## Pressure required for a given mean nearest-neighbour distance of Al2O3 (R-3c)

This search looks for the pressure that gives Al2O3 (R-3c) a mean nearest-neighbour distance of 1.8579 Å, allowing 0.0007 Å. All runs are done in Quantum ESPRESSO 7.5 with PBE+D3(BJ). The available settings are restricted to 0, 1.5, 3 and 6 GPa.

The search starts at 6 GPa, which gives 1.8502 Å. So far the result is too low. It is known that pressure usually brings the atoms closer together. The next setting is therefore 1.5 GPa, and it yields 1.8612 Å. By a linear estimate through the last two points, the target lies at about 2.8 GPa. The next run uses 3 GPa and yields 1.8575 Å. The result matches 1.8579 Å within the tolerance. The search ends here.

For reference, the runs described above are listed below in order of execution.

| pressure (GPa) | mean nearest-neighbour distance (Å) |
|---|---|
| 6 | 1.8502 |
| 1.5 | 1.8612 |
| 3 | 1.8575 |